Out of 9 crystals of space group P31m that contain arsenic, we want the one with a lattice parameter a of 7.1081 Å, within 0.0100 Å. Candidates are calculated in turn with PET-MAD-S 1.6, using UPET 0.3.1. Listed below is the known mean atomic mass for each of the candidates.

```
candidate    mean atomic mass (u)
AlGa3In2As6                    76
Ga5SbAs6                       77
Sc2AlGa3As6                    65
In6SbAs2P3                     88
Sc6AsN5                        35
Ga6Sb3AsP2                     77
Al2Ga3InAs6                    69
AlGa5As6                       69
Ga6SbAs5                       76
```

The choice follows a trend seen for crystals of space group P31m that contain arsenic. Earlier results show that a higher mean atomic mass mostly comes with a larger lattice parameter a. For Al2Ga3InAs6, the first candidate, the lattice parameter a is 7.0151 Å. That is too low, so the next pick has a higher mean atomic mass: AlGa3In2As6, at 76 u. It gives 7.1016 Å. This is the crystal we were after, found after two runs.